# Selecting from crystals that contain boron by band gap

Which of 11 crystals that contain boron has a band gap of 5.11 eV, within 0.20 eV? To answer this, we calculate the band gap with PBE+D3(BJ) in CP2K, one candidate at a time.

Each candidate's mean nearest-neighbour distance has been calculated before, and the values are summarised below.

| candidate | mean nearest-neighbour distance (Å) |
|---|---|
| InBSb2 (P-4m2) | 2.48 |
| B2PN (P-4m2) | 1.73 |
| BaInBO3F2 (P-62c) | 1.86 |
| BPS4 (I222) | 1.95 |
| AlBPN (R3m) | 1.77 |
| AlB7As8 (Imm2) | 1.98 |
| BPO4 (I222) | 1.52 |
| Ga2InB2As5 (I-4m2) | 2.29 |
| InBBiAs (R3m) | 2.30 |
| Ga2BSb3 (P3m1) | 2.47 |
| LuBO3 (R-3c) | 1.56 |

For crystals that contain boron, a larger mean nearest-neighbour distance has mostly gone together with a smaller band gap in earlier results. We use this to decide which candidate to try.

The first candidate is BaInBO3F2, with a band gap of 3.54 eV. As the value falls short of the target, a crystal with a smaller mean nearest-neighbour distance is chosen next. This is LuBO3, at 1.56 Å, and the result is 5.19 eV. This crystal therefore meets the target, and the search stops after two runs.